## Exercise: the biaxial strain in the (001) plane that gives KMgSb (P4/nmm) a chosen volume per atom

At what biaxial strain in the (001) plane is the volume per atom of KMgSb (P4/nmm) equal to 30.51 Å³, within 0.09 Å³? We answer with PET-MAD-S 1.6 runs in UPET 0.3.1. Only the settings -4.5, -3, -1.5 and 0 % can be used for runs.

We begin at -4.5 % and obtain 29.89 Å³.

So far the result is too low, and stretching a crystal usually gives it more volume. This points to -1.5 %, which gives 31.10 Å³.

The last two runs, joined by a straight line, meet the target at about -3.0 %. At -3 %, the nearest setting, the result is 30.51 Å³.

This lies within the tolerance, so the search ends after three runs.